# Selecting from films with (010) faces that contain germanium by work function

PBEsol calculations in VASP, one candidate at a time, are used to find which of 11 films with (010) faces that contain germanium reaches a work function of 4.62 eV within 0.05 eV. Each candidate's mean nearest-neighbour distance, taken from earlier calculations, is listed in the table.

<table>
<tr><th>candidate</th><th>crystal structure</th><th>film</th><th>mean nearest-neighbour distance (Å)</th></tr>
<tr><td>PdPtSiGe(010)</td><td>Pmc2_1</td><td>6.1 Å</td><td>2.42</td></tr>
<tr><td>Cu2GeSe3(010)</td><td>Cc</td><td>5.9 Å</td><td>2.38</td></tr>
<tr><td>CoCuSiGe(010)</td><td>Pmc2_1</td><td>17.2 Å</td><td>2.31</td></tr>
<tr><td>HfTiSiGe(010)</td><td>P2_1/m</td><td>3.7 Å</td><td>2.57</td></tr>
<tr><td>NiPtSiGe(010)</td><td>Pmc2_1</td><td>17.7 Å</td><td>2.34</td></tr>
<tr><td>VWSi3Ge(010)</td><td>Amm2</td><td>4.5 Å</td><td>2.49</td></tr>
<tr><td>NiRuGe2(010)</td><td>Pmn2_1</td><td>16.8 Å</td><td>2.39</td></tr>
<tr><td>TiNiGe(010)</td><td>Pnma</td><td>5.6 Å</td><td>2.39</td></tr>
<tr><td>CoNiSiGe(010)</td><td>Pmc2_1</td><td>5.8 Å</td><td>2.24</td></tr>
<tr><td>Na6ZnGe2(010)</td><td>C2/m</td><td>7.8 Å</td><td>2.77</td></tr>
<tr><td>RuGeO4(010)</td><td>Cmmm</td><td>6.3 Å</td><td>1.86</td></tr>
</table>

The choice is guided by earlier results for films with (010) faces that contain germanium: those with a larger mean nearest-neighbour distance mostly have a smaller work function. First, PdPtSiGe(010) is calculated: 4.35 eV. Too low. A smaller mean nearest-neighbour distance is needed, so NiPtSiGe(010) (mean nearest-neighbour distance 2.34 Å) is calculated, giving 4.77 eV. A linear estimate places the target near a mean nearest-neighbour distance of 2.37 Å. The closest remaining candidate, Cu2GeSe3(010) at 2.38 Å, yields 5.35 eV. Against the rule of thumb, the value for Cu2GeSe3(010) moved away from the target. The mean nearest-neighbour distance is therefore only a partial guide, and the search proceeds. Since the value lies above the target, we turn to NiRuGe2(010), whose mean nearest-neighbour distance is larger at 2.39 Å. It gives 4.58 eV. This crystal fulfils the requirement, and the search is complete after four runs.